### Pressure needed for a given mean nearest-neighbour distance in Hf3Ta2Te2Se8 (P3m1)

The mean nearest-neighbour distance of Hf3Ta2Te2Se8 (P3m1) is to be brought to 2.656 Å, within 0.001 Å, by varying the pressure. Each run is a PBE+D3(BJ) calculation in VASP 6.6.1. The accessible settings are limited to 0, 0.5, 1, 1.5 and 2 GPa.

The first run, at 0 GPa, gives 2.663 Å.

0.5 GPa is chosen next, because the value is too high and pressure usually brings the atoms closer together. It gives 2.660 Å.

A linear estimate from the last two runs gives about 1.17 GPa. The next run uses the nearest setting, 1 GPa, and gives 2.656 Å.

This lies within the tolerance of the target, so no further run is needed. Total: three runs.